Target density across crystals with the fluorite structure

Target: a density of 4.238 g/cm³, within 0.100 g/cm³. Candidates: 11 crystals with the fluorite structure. Method: r2SCAN in the unnamed plane-wave code, one candidate per run. For guidance, the mean atomic mass of each candidate is given here.

```
candidate  mean atomic mass (u)
GaSn2                       102
ZnF2                         34
ZnGa2                        68
AuSn2                       145
GaIn2                       100
ZrSe2                        83
TiSi2                        35
SrF2                         42
CoSi2                        38
NiCu2                        62
LaI2                        131
```

Among crystals with the fluorite structure, earlier results link a higher mean atomic mass to a higher density in most cases. The search uses this.

1. First calculated is ZrSe2: 5.799 g/cm³.
2. Above the target. Next is SrF2, whose mean atomic mass is lower at 42 u, giving 4.298 g/cm³.

This is the crystal the search was looking for.